Among 12 crystals of two elements, the one with an effective electron mass of 0.393 mₑ, within 0.010 mₑ, is sought. Candidates are calculated one after another with SCAN, using VASP. Values of band gap from earlier calculations are available for all candidates and are given below.

```
candidate,band gap (eV)
PbSe (rock salt),0.6
SiSe2 (P3_221),2.0
CaSe (rock salt),2.5
HfO2 (I4_1/amd),5.0
SiC (zinc blende),1.7
Si13Sn (R3),0.8
CdS (wurtzite),1.6
PbS (P6_3/mmc),1.6
MgSe (rock salt),2.4
AlAs (zinc blende),1.7
CaS (rock salt),2.8
MgCl2 (rutile),5.6
```

Among crystals of two elements, earlier calculations indicate that those with a larger band gap generally also have a larger effective electron mass, and the selection was made on this basis.

The first calculation, for PbSe, yields an effective electron mass of 0.141 mₑ.

This result is too low, so a crystal with a larger band gap is taken next: CaS, with 2.8 eV. It gives 0.420 mₑ.

A straight line through the last two results puts the target at a band gap of about 2.6 eV. Of the remaining candidates, CaSe comes nearest, with 2.5 eV, and gives 0.399 mₑ.

Its value lies within the tolerance, and it is thus the crystal sought.